A crystal is sought among 10 crystals of space group Pmm2 whose longitudinal speed of sound lies within 0.20 km/s of 5.87 km/s. The candidates are calculated in turn with MACE-MPA-0, run in MACE.

The mean nearest-neighbour distance of each candidate is known from earlier calculations and is listed below.

| candidate | mean nearest-neighbour distance (Å) |
|---|---|
| B4SbAsP2 | 2.0379 |
| Ag2AuSn | 2.9738 |
| TiSi2Ge4SnO16 | 1.8546 |
| Fe2Ni6Pd3Pt | 2.5676 |
| Zr2TiNbSi8 | 2.5447 |
| Mn2FeCu4Pt | 2.6072 |
| In3As2P | 2.6258 |
| Al2CuAg | 2.6812 |
| MgZnHg2Te4 | 2.7995 |
| TiNbV2Si8 | 2.4776 |

For crystals of space group Pmm2, earlier results suggest that a larger mean nearest-neighbour distance usually comes with a lower longitudinal speed of sound, so the choice follows that trend.

The calculation for MgZnHg2Te4, the first candidate, gives a longitudinal speed of sound of 3.06 km/s. This is too low, so a crystal with a smaller mean nearest-neighbour distance is taken next: TiNbV2Si8, with 2.4776 Å. It gives 7.58 km/s. A linear estimate places the target near a mean nearest-neighbour distance of 2.5994 Å. The next candidate is Mn2FeCu4Pt (2.6072 Å), the closest of those remaining, with a result of 4.81 km/s. From a linear estimate, the target corresponds to a mean nearest-neighbour distance of roughly 2.5576 Å. We therefore calculate Fe2Ni6Pd3Pt, whose mean nearest-neighbour distance of 2.5676 Å is nearest to this, and obtain 5.28 km/s. The result is below the target. The next candidate should have a smaller mean nearest-neighbour distance, and Zr2TiNbSi8 (mean nearest-neighbour distance 2.5447 Å) gives 7.47 km/s. In all, five runs were made, with 5.87 km/s as the aim. The results and the guiding rule narrow the mean nearest-neighbour distance of the wanted crystal to the range from 2.5447 Å to 2.5676 Å. No candidate still untried lies in this range, so the search closes without a match. The best result was Fe2Ni6Pd3Pt's, at 5.28 km/s.